Target minimum direct gap for ZrCdBr2O2 (P4mm): a search over pressure

Question: what pressure gives ZrCdBr2O2 (P4mm) a minimum direct gap of 2.021 eV, within 0.007 eV? The runs below use r2SCAN+rVV10 as implemented in the unnamed code. The settings I can compute are limited to 0, 1, 2 and 4 GPa.

My first run is at 0 GPa. It gives 2.104 eV. My first run used the setting at one end of the range, and its result came out too high. That leaves only settings on one side, so I ran 1 GPa next, which gives 2.059 eV. From a straight line through the last two points, the target lies at roughly 1.8 GPa. I use 2 GPa and get 2.024 eV. This result lies within the tolerance of the target, and I stop after three runs.